This search concerns BaTiO3 (P4mm): which strain along [001] under uniaxial stress gives a minimum direct gap of 2.14 eV, within 0.01 eV? Each run is a vdW-DF-cx calculation in SIESTA. The settings available for the runs are -0.5, 0, +0.5 and +1 %, and no others.

The first run, at +1 %, gives 2.25 eV.

The value from the first run, made at the extreme setting, is too high. With only one direction left, we take 0 % next. The result is 2.18 eV.

From the last two runs, a linear estimate points to −0.57 %. Rounding to the nearest available setting, we run at −0.5 % and obtain 2.14 eV.

This is within the tolerance, so the search ends here.

Below is the full list of runs, kept in the order in which they were done.

```
strain (%)  minimum direct gap (eV)
1                              2.25
0                              2.18
−0.5                           2.14
```